We searched 10 crystals that contain cadmium for one with a formation energy of -1.208 eV/atom, within 0.040 eV/atom, computing the formation energy of each candidate in turn with r2SCAN in the unnamed plane-wave code. The candidates and their known mean atomic mass are as follows.

```
candidate           mean atomic mass (u)
Ga4CdBi4S (R3m)                   125.93
Al2CdTe4 (P-42m)                   96.68
CdPbS2 (P4/mmm)                    95.93
Mg2Zn2CdS5 (Imm2)                  45.21
CdAu2GeTe4 (I-42m)                136.17
AlInCdO4 (R3m)                     45.46
Zn3CdTe4 (Pmm2)                   102.37
Ti2CdSi (Imma)                     59.06
CdHgS2 (P-4m2)                     94.28
Mg2Cd2TeS3 (P3m1)                  62.15
```

For crystals that contain cadmium, earlier results show a higher formation energy mostly where the mean atomic mass is higher, so this trend guides the search.

We started with CdPbS2, which gives -0.636 eV/atom. Too high, so a lower mean atomic mass was needed next. Mg2Cd2TeS3, with a mean atomic mass of 62.15 u, yields -1.108 eV/atom. A linear estimate from the last two results points to a mean atomic mass of about 54.99 u. Among those left, Ti2CdSi (59.06 u) is closest, with a result of -0.261 eV/atom. With Ti2CdSi the value moved the wrong way, so the mean atomic mass is not the only factor at work, and we carried on with the remaining candidates. Since the result is too high, we chose Mg2Zn2CdS5, whose mean atomic mass is lower at 45.21 u, and obtained -1.218 eV/atom. With this the target of -1.208 eV/atom is met within the tolerance, and this crystal is the answer.